### Searching crystals of three elements for a chosen Debye temperature

Which of 15 crystals of three elements has a Debye temperature of 500.5 K, within 20.0 K? We calculate the Debye temperature for one candidate at a time, with MACE-MPA-0 in MACE. Below is the mean nearest-neighbour distance of each candidate, as found in earlier calculations.

| candidate | mean nearest-neighbour distance (Å) |
|---|---|
| Cs4SnO4 (C2/c) | 2.424 |
| CuAg2Sn (I-4m2) | 2.910 |
| BaTiO3 (R3m) | 2.058 |
| TaW3Si8 (I4/mmm) | 2.621 |
| TaNbW2 (P4/mmm) | 2.811 |
| Sn3PbS4 (R-3m) | 2.936 |
| TaAlCo2 (P4/mmm) | 2.530 |
| WMo3N4 (Fmm2) | 2.169 |
| CoRuMo2 (P4/mmm) | 2.660 |
| Hf5CO4 (R-3m) | 2.251 |
| ScInO3 (R3c) | 2.095 |
| Ga2FeTe4 (P-42m) | 2.643 |
| Nb2AsP (P-6m2) | 2.549 |
| HfMo2N3 (P-6m2) | 2.213 |
| Al2Co6C (P4/mmm) | 2.140 |

Among crystals of three elements, a larger mean nearest-neighbour distance mostly goes with a lower Debye temperature. Earlier results show this. It guides our choice. Our first choice is Ga2FeTe4. The calculated Debye temperature is 192.1 K. The value is below the target. Next comes ScInO3, whose mean nearest-neighbour distance is smaller at 2.095 Å. The result is 516.6 K. This is the crystal we want. It took two runs to find it.